Which of 12 crystals that contain copper has a mean nearest-neighbour distance of 1.92 Å, within 0.03 Å? The mean nearest-neighbour distance is calculated with rev-vdW-DF2 in VASP, one candidate at a time. The table gives the mean atomic mass, already known, for every candidate.

| candidate | mean atomic mass (u) |
|---|---|
| Nb3Cu (Cmmm) | 86 |
| CdCuO2 (P4/nmm) | 52 |
| CuGe2Sn3O6 (P4mm) | 55 |
| MgCuS2 (P4mm) | 38 |
| CaCuSnO3 (P4mm) | 45 |
| CdCuH2F2 (Cmmm) | 36 |
| CuS (wurtzite) | 48 |
| ScCuH2F2 (R3m) | 25 |
| CuBiNF (P3m1) | 76 |
| InCuCl4 (C2/m) | 53 |
| CuSn3O4 (Fmm2) | 60 |
| Cu2SnPbTe5 (P3m1) | 121 |

For crystals that contain copper, earlier results link a higher mean atomic mass mostly to a larger mean nearest-neighbour distance. The search uses this to choose candidates. MgCuS2 comes first and gives 2.39 Å. This is too high, so a crystal with a lower mean atomic mass comes next: ScCuH2F2, with 25 u. It gives 1.92 Å. The value falls inside the tolerance, so the search stops with this crystal.